## Finding the strain along [100] under uniaxial stress that gives RbTlBi2O4 (C2) a target minimum direct gap

We want to find the strain along [100] under uniaxial stress at which RbTlBi2O4 (C2) has a minimum direct gap of 2.03 eV, to within 0.01 eV, using PBE in VASP. Only the settings -2, -1, 0, +1 and +2 % are available for runs, so the search is limited to these.

At −2 %, the first calculation yields 2.13 eV. Since the extreme setting we began with gave a value that was too high, the search could only proceed in one direction. Running 0 % next gave 2.08 eV. Fitting a straight line through the two most recent results gives about +2.0 %, and the nearest setting, +2 %, yields 2.03 eV. The result is within the tolerance, which completes the search after three runs.